Target: a density of states near the Fermi level of 1.37 states/eV per atom, within 0.04 states/eV per atom. Candidates: 12 crystals that contain titanium. Method: SCAN in VASP, one candidate per run. All calculations use structures previously relaxed with LDA.

The table lists the known mean atomic mass of each candidate.

```
candidate,mean atomic mass (u)
TiSi (Cmmm),38
Ti2GeSnC2 (P3m1),52
ZrTiSi4 (Amm2),42
Ti3Co3Si2Ge (P-62m),50
HfTiN2 (P-6m2),64
TiRu2MoN2 (P4mm),62
TiTaN2 (P-6m2),64
TiTaCo6 (P4/mmm),73
La2ScTi (Pmm2),93
Hf2Ti7 (Amm2),77
Ti3TaSi4 (Pmmm),55
TiCrRu2N2 (P4mm),55
```

For crystals that contain titanium, earlier results show mean atomic mass and density of states near the Fermi level mostly rising together. A higher mean atomic mass therefore points to a higher density of states near the Fermi level.

1. For Ti2GeSnC2, the first candidate, the density of states near the Fermi level comes out as 0.38 states/eV per atom.
2. A higher mean atomic mass should raise the result, so La2ScTi (93 u) follows and gives 1.37 states/eV per atom.

The search ends here. This crystal meets the target of 1.37 states/eV per atom.